**Matching a required maximum zone-centre phonon frequency without LO shift within crystals that contain bismuth**

For 12 crystals that contain bismuth, the maximum zone-centre phonon frequency without LO shift is computed one by one with MACE-MPA-0 using MACE 0.3.16, until a value of 86.5 cm⁻¹ within 20.0 cm⁻¹ is found.

Earlier calculations have given the bulk modulus for every candidate. These values are collected below.

| candidate | structure | bulk modulus (GPa) |
|---|---|---|
| AgAuBi8 | C222 | 50 |
| TaBiSe2O2 | Cmmm | 88 |
| PtBi | NiAs type | 101 |
| Sc2BiIO4 | P4/mmm | 84 |
| CsBiO2 | R-3m | 60 |
| CuPdSnBi | P3m1 | 74 |
| AlCoBi2O6 | P4/mmm | 142 |
| NaRu2BiO6 | P4/mmm | 162 |
| LuBiO3 | P3m1 | 144 |
| AuRhBi4 | I422 | 71 |
| ZrZn4Bi2P2 | P4/mmm | 60 |
| NaRu2BiO6 | R3 | 123 |

Among crystals that contain bismuth, those with a higher bulk modulus have mostly been found to have a higher maximum zone-centre phonon frequency without LO shift as well. The choice is guided accordingly.

A first calculation is made for PtBi, giving 139.1 cm⁻¹.

The value exceeds the target. Next, TaBiSe2O2 is chosen for its lower bulk modulus (88 GPa), and 547.4 cm⁻¹ is obtained.

For TaBiSe2O2, the rule of thumb fails, as the result departs from the target. Other factors besides the bulk modulus must play a part, and the search proceeds. As the value lies above the target, AgAuBi8 is selected, having a lower bulk modulus of 50 GPa. It gives 99.5 cm⁻¹.

The crystal looked for is thus identified, its result matching the target of 86.5 cm⁻¹.